This part of the data set looks for a crystal among 10 crystals of space group Immm whose band gap is 0.46 eV, to within 0.10 eV. Candidates are calculated one after the other with RPBE in SIESTA. Structural relaxation was done in a separate, earlier step with PBEsol, and the values here were computed on the resulting structures. For every candidate, the mean atomic mass is known in advance and is listed in the following table.

| candidate | mean atomic mass (u) |
|---|---|
| TiNbV2O8 | 30.89 |
| KNaBi8I2O12 | 90.82 |
| CoW2B2 | 89.65 |
| ZrHf2CN2 | 81.37 |
| Al2InFe3Co6 | 57.49 |
| Sc2AlN3 | 26.49 |
| Mg4ZnO5 | 24.26 |
| Ge3PbO8 | 46.09 |
| SiGe3O8 | 31.16 |
| Si3GeO8 | 23.74 |

The choice of candidates followed a trend seen in earlier results for crystals of space group Immm, where a higher mean atomic mass mostly comes with a smaller band gap. For Si3GeO8, the first crystal tried, the result is 3.80 eV. The result is too high. A crystal with a higher mean atomic mass is chosen next, namely ZrHf2CN2, with 81.37 u, and the calculation gives 0.00 eV. That result is too low, so the next candidate is a crystal with a lower mean atomic mass: Al2InFe3Co6, whose mean atomic mass is 57.49 u. It gives 0.00 eV. The result is too low. A crystal with a lower mean atomic mass is chosen next, namely Ge3PbO8, with 46.09 u, and the calculation gives 0.38 eV. This crystal is therefore the one the search was looking for, found after four runs.